So for SiSnC2 (P-4m2), we're looking for the biaxial strain in the (001) plane where the band gap comes out at 2.125 eV, within 0.010 eV. The runs are GLLB-SC, done in GPAW 26.7.0. Structures first, then these numbers. The structures were relaxed with PBE. The choices are 0, +0.8, +1.6 and +2.4 %. Those are the only settings we can run.

We start at +1.6 %. That gives 2.313 eV. That's too high. One run doesn't tell us which way to go. So we try +0.8 % next. It gives 2.224 eV.

Draw a straight line through the last two runs. It hits the target at about −0.09 %. The nearest setting we can use is 0 %. There we get 2.123 eV. That is inside the tolerance. We end the search after three runs.